Which of 10 crystals that contain tungsten has a Fermi velocity of 3.788 ×10⁵ m/s, within 0.100 ×10⁵ m/s? Candidates are calculated one after another with PBEsol in GPAW. Structural relaxation preceded these calculations and was done with r2SCAN. Each candidate's mean atomic mass, known beforehand, is given in the following table.

| candidate | mean atomic mass (u) |
|---|---|
| TiRu2W (P4/mmm) | 108.46 |
| TaWMo2 (P2/m) | 139.17 |
| TaPtIrW (Pmm2) | 188.02 |
| NbWSiC (Pmm2) | 79.21 |
| RuW3 (P2/m) | 163.15 |
| WP (WC type) | 107.41 |
| AlCuRuW (Pmmm) | 93.86 |
| VWSiC (Pmm2) | 68.72 |
| TaWSiC (R3m) | 101.22 |
| WMoSiC (Pmm2) | 79.97 |

The choice is guided by earlier results for crystals that contain tungsten: those with a higher mean atomic mass mostly have a higher Fermi velocity. The search opens with TaWSiC, whose Fermi velocity comes out as 4.165 ×10⁵ m/s. Too high a value calls for a lower mean atomic mass. The candidate WMoSiC, with 79.97 u, is calculated next and gives 3.852 ×10⁵ m/s. This crystal matches the target of 3.788 ×10⁵ m/s and is the one that was looked for. The search ends after two runs.